Choosing from crystals of space group R3m on the basis of minimum direct gap

This entry seeks a crystal with a minimum direct gap of 1.01 eV, within 0.10 eV, among 11 crystals of space group R3m. Each candidate is calculated in turn with HSE06, using the unnamed plane-wave code.

Earlier calculations give the mean nearest-neighbour distance of every candidate, as set out in the following table.

| candidate | mean nearest-neighbour distance (Å) |
|---|---|
| Al2In3Sb5 | 2.74 |
| MgCd4Te4Se | 2.77 |
| GeTe | 2.81 |
| MgAl4As4Se | 2.46 |
| CdSnPb2Se4 | 2.98 |
| ZnSnAsP | 2.47 |
| Al2In3N5 | 2.00 |
| Mg2Zn3TeSe4 | 2.51 |
| ZnS | 2.35 |
| KNbO3 | 2.05 |
| ScAgSeS | 2.68 |

For crystals of space group R3m, earlier calculations indicate that the minimum direct gap is mostly smaller where the mean nearest-neighbour distance is larger. The selection of candidates follows this trend.

1. The search begins with MgAl4As4Se, which gives 2.45 eV.
2. With the result above the target, GeTe follows, having a mean nearest-neighbour distance of 2.81 Å, which is larger. Its result is 1.03 eV.

With the target of 1.01 eV met within the tolerance, the search ends here, after two runs, with this crystal.